Searching crystals of space group Immm for a target formation energy

The aim is to find, among 13 crystals of space group Immm, one with a formation energy of -0.78 eV/atom, to within 0.09 eV/atom. Candidates are calculated one after another with PBEsol, using the unnamed code. The table below gives the known mean atomic mass of each candidate.

| candidate | mean atomic mass (u) |
|---|---|
| In3SbTe2 | 120.2 |
| Na3Ag2Cl5 | 46.2 |
| BaSrCo6O8 | 44.2 |
| Zr2AlSi2 | 53.1 |
| K5NaMnCl8 | 37.1 |
| SnPb2Se3 | 128.3 |
| Ti2SiGeO8 | 27.0 |
| Pb3Se2S | 135.3 |
| Sr2CuO3 | 47.8 |
| AlMo3 | 78.7 |
| MnFeNi5Pd | 63.8 |
| Ti3CN2 | 30.6 |
| Mg2VO3 | 24.6 |

In previous results for crystals of space group Immm, the formation energy is mostly higher when the mean atomic mass is higher. That trend guides which candidate to try. For Sr2CuO3, the first candidate, the result is -2.17 eV/atom. Below the target. Next is SnPb2Se3, with a mean atomic mass of 128.3 u, which is higher. The calculation gives -0.51 eV/atom. Through the last two results a straight line suggests a mean atomic mass near 115.2 u. In3SbTe2, at 120.2 u, is the nearest of the remaining candidates and gives -0.22 eV/atom. In3SbTe2 does not follow the rule of thumb: its result is further from the target. Other factors besides mean atomic mass play a part, so we go on. Since the value lies above the target, we take MnFeNi5Pd, whose mean atomic mass is lower at 63.8 u. Its result is -0.06 eV/atom. For MnFeNi5Pd the value went the wrong way. This shows that mean atomic mass is only a rough guide, and the search continues. Since the value lies above the target, we take Zr2AlSi2, whose mean atomic mass is lower at 53.1 u. Its result is -0.82 eV/atom. The result is within the tolerance. This is the crystal we were searching for.